**Screening crystals that contain molybdenum for a chosen formation energy**

This search covers 10 crystals that contain molybdenum. The target is a formation energy of −0.93 eV/atom, within 0.07 eV/atom, and each candidate gets its own LDA run in SIESTA.

Earlier calculations give the mean nearest-neighbour distance of each candidate. They are listed below.

| candidate | structure | mean nearest-neighbour distance (Å) |
|---|---|---|
| VMoS4 | Pmmn | 2.3390 |
| Co3Mo3SiGe2 | P-6 | 2.3625 |
| CrMoO6 | P4/mmm | 1.8157 |
| Mo3P2C | R32 | 2.3243 |
| WMoP2Cl2 | P-6m2 | 2.4753 |
| SrMo2PbO8 | I-4 | 1.9059 |
| MoSn2Se6 | R-3 | 2.5835 |
| WMoS4 | Pmmn | 2.3900 |
| PtMoSe4 | P3m1 | 2.5306 |
| VMoGe4 | Pmc2_1 | 2.5463 |

In crystals that contain molybdenum, a higher formation energy mostly goes with a larger mean nearest-neighbour distance, according to earlier results. This guides the search.

For WMoP2Cl2, the first candidate, the formation energy is −0.38 eV/atom.

This is too high, so we pick a crystal with a smaller mean nearest-neighbour distance: Mo3P2C, at 2.3243 Å. It gives −0.42 eV/atom.

The value is above the target. We move to a smaller mean nearest-neighbour distance and try SrMo2PbO8 (1.9059 Å), which gives −2.55 eV/atom.

Across three runs, the search did not reach its goal. The data and the guiding rule place the wanted mean nearest-neighbour distance between 1.9059 Å and 2.3243 Å. There is no untried candidate in that interval. The nearest value was −0.42 eV/atom, for Mo3P2C.